Which biaxial strain in its plane gives GeSnBi4Te8 (single layer) a mean nearest-neighbour distance of 3.095 Å? We accept any result within 0.002 Å. To find out, we run PBE calculations in CP2K 2026.2. Only the following settings can be chosen for a run: 0, +1.2, +2.4 and +3.6 %.

Our starting point is 0 %. There the calculation gives 3.085 Å. The current value is too low. Here the physics helps, since stretching a crystal usually moves its atoms apart. The next setting is therefore +1.2 %. It gives 3.096 Å.

This is within the tolerance. So the search stops here. The runs also allow an interpolation. It puts the setting for exactly 3.095 Å at about +1.09 %.